Question: which of 11 crystals that contain scandium reaches an electronic permittivity of 7.523, to within 0.100? Candidates are run one after another with PBEsol in VASP 6.6.1. Earlier calculations have already provided the band gap for all candidates. They are:

| candidate | structure | band gap (eV) |
|---|---|---|
| Sc2BiBrO4 | P4/mmm | 2.183 |
| Sr2ScTaO6 | P4/mmm | 1.323 |
| Sc2CuAgO4 | P-6m2 | 1.990 |
| Sc5AlN6 | P-6m2 | 0.676 |
| BaSrScTaO6 | F-43m | 3.068 |
| Y2ScCu3O6 | C2/m | 2.493 |
| Sc2Ge2O7 | C2/m | 4.315 |
| Sc2InN3 | Immm | 1.068 |
| ScVO4 | I4_1/a | 2.349 |
| ScAl2B3N6 | P31m | 3.465 |
| ScAlGa2O6 | R-3 | 3.728 |

In earlier results for crystals that contain scandium, the ones with a larger band gap have mostly had a lower electronic permittivity. We use this to pick the next candidate. First up is ScAl2B3N6. Its electronic permittivity comes out at 5.790. That is too low, so next comes a crystal with a smaller band gap: Sc2BiBrO4, at 2.183 eV. It gives 4.610. Against the rule of thumb, Sc2BiBrO4 moved the result away from the target. The band gap clearly isn't the whole story, so the search goes on. Since that is too low, we pick Sc5AlN6, whose band gap is smaller at 0.676 eV. Its result is 7.479. This is the crystal the search was after, found after three runs.